We seek the strain along [100] under uniaxial stress at which the mean nearest-neighbour distance of PtRhPb4 (Cmme) reaches 2.9517 Å within 0.0007 Å, using calculations with PBE in VASP 6.6.1. Calculations are available only at -1, 0, +1 and +2 %.

At +2 %, the first run yields 2.9590 Å. The current value is too high, and stretching a crystal usually moves its atoms apart. Accordingly, +1 % is tried next and yields 2.9564 Å.

A straight line through the last two runs reaches the target at about −0.8 %. The nearest available setting, −1 %, gives 2.9453 Å. A linear estimate from the last two runs puts the target at about +0.2 %. The nearest setting available is 0 %, which gives 2.9513 Å. This lies within tolerance, so the search stops after four runs.